Here we ask which of 12 crystals of space group Pm-3m comes within 0.600 Å³ of a volume per atom of 24.824 Å³. Calculations with AM05 in VASP 6.6.1 are run for one candidate after another.

We already know the mean atomic mass of all candidates, as the following table shows.

```
candidate  mean atomic mass (u)
Sn4Se3S                   92.98
Zr3TiO8                   37.46
CaMg3F8                   22.08
Pb4Se3S                  137.22
NiPd3Si8                  50.22
CoPd3Si8                  50.24
CaB6                      14.99
LaB6                      29.11
Ge4Se3S                   69.94
TaV3C4                    47.73
La3AlO                    91.94
BaB6                      28.88
```

Earlier results show that, for crystals of space group Pm-3m, the volume per atom is mostly larger where the mean atomic mass is higher. This is the rule we use to pick candidates.

Starting with BaB6, we find a volume per atom of 10.920 Å³. Too low. The next candidate should have a higher mean atomic mass, so we pick Sn4Se3S, with 92.98 u, and get 25.803 Å³. From a straight line through the previous two results, the target should sit at a mean atomic mass near 88.76 u. The best match left is La3AlO, whose mean atomic mass is 91.94 u, and it gives 24.592 Å³. That makes this crystal the one we wanted, and the search is done.